Among 10 crystals of space group R3m, I searched for one with a Young's modulus of 46.5 GPa, within 2.0 GPa. The calculations used rVV10 in the unnamed code, one candidate per run. From earlier calculations we have the volume per atom for each candidate:

| candidate | volume per atom (Å³) |
|---|---|
| GeSb2S4 | 24.29 |
| WO2 | 11.70 |
| MoTe2 | 26.66 |
| WS2 | 18.57 |
| WSe2 | 21.38 |
| MoSe2 | 21.30 |
| GaSe | 25.63 |
| WTe2 | 26.76 |
| Bi2Se3 | 30.35 |
| SeCO | 22.27 |

I went by a trend seen in earlier results for crystals of space group R3m. Those with a larger volume per atom mostly have a lower Young's modulus.

The first candidate is WS2. Its Young's modulus comes out as 95.1 GPa. The value is too high. Next came GaSe, with a larger volume per atom of 25.63 Å³. That gives 45.0 GPa. The answer is GaSe, at 45.0 GPa.